Among 14 crystals of space group C2 that contain oxygen, I looked for one with a band gap of 4.57 eV (within 0.20 eV), calculating the candidates one after another with PBE in Quantum ESPRESSO 7.5. The crystal structures were relaxed beforehand with PBEsol.

Each candidate comes with a known mean atomic mass, listed here.

```
candidate	mean atomic mass (u)
Ta2ZnO6	58.1
ScGaSi2O7	25.7
ScInSi2O7	29.8
LaYTa2O8	59.8
Zr3Hf3O2	105.1
YHf2InO7	61.2
Ta2FeCuO7	53.9
LaYSi2O7	36.0
LaYTaNbO8	52.5
LuScSi2O7	35.3
LaYNb2O8	45.1
TiSiO4	23.3
ZrHfTi2O8	41.1
ScAlSi2O7	21.8
```

The choice of candidates is guided by earlier results for crystals of space group C2 that contain oxygen, in which a higher mean atomic mass has mostly gone together with a smaller band gap.

The first candidate is Zr3Hf3O2, and its band gap comes out at 0.00 eV. The result is too low, so a crystal whose mean atomic mass is lower comes next. That is ZrHfTi2O8 (41.1 u), which gives 2.55 eV. That is too low, so the next candidate should have a mean atomic mass that is lower: ScAlSi2O7, with 21.8 u. It gives 4.79 eV. A linear estimate from the last two results points to a mean atomic mass of roughly 23.7 u. The nearest remaining crystal is TiSiO4 (23.3 u), and its result is 3.95 eV. Unfortunately this one ends without a hit. Every result so far, read together with the rule that steered the search, points to a mean atomic mass between 21.8 u and 23.3 u, and none of the candidates we haven't tried yet lies in that range. For the record, ScAlSi2O7 came closest to 4.57 eV with 4.79 eV.